Calculations with r2SCAN in GPAW were used to find the biaxial strain in the (0001) plane at which CaCN2 (R-3m) attains a band gap of 3.939 eV, within 0.010 eV. Runs are restricted to the settings -0.8, 0, +0.8 and +1.6 %.

The first run, at +1.6 %, gave 3.865 eV. Since the first run, at the outermost setting, gave too low a value, only one direction was left open. Accordingly, +0.8 % was examined next, and 3.937 eV was obtained. This lies within the tolerance, and the search was ended after two runs.